**Screening crystals that contain boron by minimum direct gap**

The task is to find, among 9 crystals that contain boron, one with a minimum direct gap of 2.8 eV ± 0.2 eV. Candidates are calculated one by one with LDA in FLEUR. Before these calculations, all crystal structures had been relaxed with rev-vdW-DF2. The candidates and their known mean atomic mass are as follows:

| candidate | mean atomic mass (u) |
|---|---|
| AlB2N3 (Cm) | 15 |
| B2AsN (P-6m2) | 28 |
| BN (zinc blende) | 12 |
| AlBN2 (R3m) | 16 |
| BN (R3m) | 12 |
| BN (P-6m2) | 12 |
| B2SbN3 (P6_3/mcm) | 31 |
| BAs (P-6m2) | 43 |
| BN (P6_3/mmc) | 12 |

Earlier results for crystals that contain boron show that a higher mean atomic mass mostly goes with a smaller minimum direct gap. This guides the choice among the candidates. First comes B2SbN3, with a minimum direct gap of 0.5 eV. The result lies below the target. Next is AlBN2, with a lower mean atomic mass of 16 u. It gives 3.9 eV. The result lies above the target. Next is B2AsN, with a higher mean atomic mass of 28 u. It gives 0.5 eV. Nothing was found in three runs. By the search rule and the results so far, the mean atomic mass of the wanted crystal lies between 16 u and 28 u. No candidate left to try falls there. The closest was AlBN2's, 3.9 eV.